## W2TeS3 (Imm2): finding the strain along [100] under uniaxial stress that gives a wanted density

The question is which strain along [100] under uniaxial stress gives W2TeS3 (Imm2) a density of 8.460 g/cm³, within 0.004 g/cm³. It was answered by calculations with PBE+D3(BJ) in VASP. Calculations are available only at the following settings: -0.5, 0, +0.5 and +1 %.

The search begins at -0.5 %, which gives 8.489 g/cm³.

The value so far is too high. Since stretching a crystal usually lowers its density, the next setting to try is 0 %, which gives 8.460 g/cm³. That is close enough to the target of 8.460 g/cm³, and the search ends.